Find, among 12 crystals that contain lanthanum, one with a band gap of 3.7 eV within 0.2 eV. Each candidate is calculated in turn with PBEsol in CP2K 2026.2. Below, mean nearest-neighbour distance for each candidate, taken from earlier calculations.

| candidate | structure | mean nearest-neighbour distance (Å) |
|---|---|---|
| LaMn2Ir2As12 | C2/m | 2.428 |
| La2LuYO6 | Pm | 2.258 |
| NaLaTi2O6 | P4/mmm | 2.080 |
| LaLuBiAs | R3m | 2.983 |
| LaYAl2O6 | R32 | 1.991 |
| LaCo2SiGe | I4mm | 2.456 |
| LaYO3 | R-3c | 2.251 |
| LaHf2CuO6 | P4/mmm | 2.173 |
| LaY2Sc3O9 | Cm | 2.126 |
| La3YN | Pm-3m | 2.814 |
| La2CoPdSi4 | Amm2 | 2.531 |
| NaLaZr2O6 | I-42m | 2.177 |

Earlier results for crystals that contain lanthanum show that a larger mean nearest-neighbour distance mostly goes with a smaller band gap. This guides the choice.

The first candidate is La3YN, with a band gap of 0.0 eV.

This is too low, so a crystal with a smaller mean nearest-neighbour distance comes next: LaYO3, with a mean nearest-neighbour distance of 2.251 Å. It gives 4.1 eV.

A linear estimate places the target at about 2.306 Å in mean nearest-neighbour distance. Of the remaining crystals, La2LuYO6 (2.258 Å) is nearest. Result: 3.8 eV.

This is the one looked for. It agrees with 3.7 eV within the tolerance.